Target: a mean nearest-neighbour distance of 2.72 Å for CuAgSn (I4mm), within 0.01 Å. The setting varied is pressure, and the mean nearest-neighbour distance is calculated with PBEsol using VASP 6.6.1. Runs are available only at 0, 4, 8 and 16 GPa.

The first run, at 0 GPa, gives 2.74 Å.

At this stage the value is too high. Given that pressure usually brings the atoms closer together, 4 GPa is the setting to try. It returns 2.72 Å. Since this is within tolerance, the search ends after two runs.